The aim is to find the biaxial strain in the (001) plane at which Fe2MoB4 (Immm) has an in-plane stress of 7.8 GPa, to within 0.9 GPa. Each trial setting is calculated with MACE-MPA-0 using MACE. Runs are available at -2, -1, +1 and +2 % and at no other settings.

We begin at −1 % and obtain −6.2 GPa. The value obtained so far is too low. Since more stretching needs more tensile stress, the next run uses +1 %, which gives 5.3 GPa. The last step went the right way but not far enough, so the next run is at +2 %, further on. It gives 10.0 GPa. Since +1 % and +2 % are neighbours among the available settings and the target of 7.8 GPa lies between their results, there is nothing further to try. Neither result is within the tolerance. The nearer one belongs to +2 %, at 10.0 GPa. Interpolating linearly between them, the target would be met at roughly +1.5 %.